For TiVSi4 (F222), we search for the pressure that gives a mean nearest-neighbour distance of 2.471 Å within 0.001 Å. The calculations use PBEsol in Quantum ESPRESSO. Only the settings 0, 1.5, 3 and 6 GPa are open to calculation.

The search begins at 0 GPa, where the result is 2.483 Å. The current result is too high. It is known that pressure usually brings the atoms closer together. The search accordingly steps to 1.5 GPa, where the value becomes 2.477 Å. Drawing a straight line through the last two results, we expect the target at about 3.0 GPa. The nearest setting, 3 GPa, yields 2.471 Å. With this value inside the tolerance, no further run is needed.